The aim is the biaxial strain in its plane that brings the work function of NbCoTe2 (single layer) to 4.367 eV within 0.002 eV. The calculations use PBEsol in the unnamed code. Calculations are available only at -2, -1, 0, +1 and +2 %.

We begin at 0 %, which gives 4.423 eV. Since the result exceeds the target and the direction of change is not yet known, a second run follows at −2 %, yielding 4.361 eV. The target falls between the values at −2 % and 0 %. A run at the intermediate setting −1 % gives 4.372 eV. Between −2 % and −1 %, two adjacent settings, the result passes through 4.367 eV without either run falling within the tolerance. The search thus ends without a match. The nearest result, 4.372 eV, belongs to −1 %, and interpolation places the target at about −1.5 %.